**Target density of states near the Fermi level of NbWSe2S2 (single layer) reached through the biaxial strain in its plane**

For NbWSe2S2 (single layer), the biaxial strain in its plane giving a density of states near the Fermi level of 0.56 states/eV per atom (within 0.01 states/eV per atom) is determined by a series of PBEsol runs in GPAW. No settings other than -1.5, -0.75, 0, +0.75 and +1.5 % were considered in the runs.

At 0 %, the first run yields 0.53 states/eV per atom. This is too low, and the direction of the required change is not known from one run, so a second run is made at +1.5 %. It gives 0.49 states/eV per atom.

The value moved away from the target with the last step. The setting is taken to the other side, to −0.75 %, and gives 0.56 states/eV per atom. The target of 0.56 states/eV per atom is met within the tolerance, and the search is stopped.